The task is to find the strain along [11-20] under uniaxial stress at which the density of TaCo6W (P-6m2) reaches 13.012 g/cm³, within 0.010 g/cm³. PBEsol calculations in GPAW provide the answer. The available runs cover -1.2, 0, +1.2 and +2.4 % and no settings in between.

At 0 %, the first run yields 13.089 g/cm³.

The current result is too high, and stretching a crystal usually lowers its density. The search therefore tries +1.2 % next and obtains 13.018 g/cm³.

That result meets the tolerance, and the search ends after two runs.